Locating the pressure at which Li (bcc) attains a given Drude plasma energy

At which pressure does the Drude plasma energy of Li (bcc) come to 6.864 eV, within 0.010 eV? This was determined from PBEsol calculations performed in the unnamed plane-wave code. Runs are available at 0, 0.5, 1 and 2 GPa and at no other settings.

We began at 0 GPa, which yielded 6.721 eV. The result at the limiting setting was too low, which left a single direction open for the search. The value obtained with 1 GPa was 6.864 eV. With this value inside the tolerance, the search was concluded.